### Locating the strain along [111] under uniaxial stress at which Zr3Sn (Fm-3m) reaches the wanted volume per atom

This search fixes the strain along [111] under uniaxial stress for which Zr3Sn (Fm-3m) reaches a volume per atom of 21.671 Å³, give or take 0.020 Å³. Calculations: PBEsol, VASP 6.6.1. The only settings we can calculate are 0, +1.5, +3 and +4.5 %.

We begin with 0 %, which yields 21.381 Å³. So far the value is too low, and stretching a crystal usually gives it more volume. This points to +3 % as the next setting. It gives 21.663 Å³. This is within the tolerance, so the search stops here.